Calculations with PBE in GPAW are used to find the biaxial strain in its plane at which the mean nearest-neighbour distance of PtSnSe2S2 (single layer) comes to 2.506 Å, within 0.001 Å. For this question the available settings are 0, +0.8, +1.6 and +2.4 %. No other values can be computed.

The result of the first run, at +0.8 %, is 2.499 Å. It is known that stretching a crystal usually moves its atoms apart. As the value obtained so far is too low, the search moves to +2.4 %, and the result there is 2.513 Å. Following a straight line through the last two runs, the target lies near +1.60 %. The next run uses +1.6 %, the nearest setting, and gives 2.506 Å. The result lies within the tolerance, and the search stops here.